## Biaxial strain in the (001) plane as a route to a target strain normal to the plane in FeNi6Os (C2/m)

Calculations with MACE-MPA-0 in MACE 0.3.16 are used to find at which biaxial strain in the (001) plane the strain normal to the plane of FeNi6Os (C2/m) comes to -1.15 %, within 0.30 %. Runs could be performed at -3, -1.5, +1.5 and +3 % and at no other settings.

The search begins at -3 %, which gives 2.97 %. Here the value was too high, and a crystal that is stretched in a plane usually gets thinner across it. The next setting chosen on that basis was -1.5 %, giving 1.41 %.

Drawing a straight line through the last two results puts the target near +1.0 %, so the next run is at +1.5 %, the closest setting available. It gives -1.36 %. Since this is within the tolerance of the target value, the search was complete after three runs.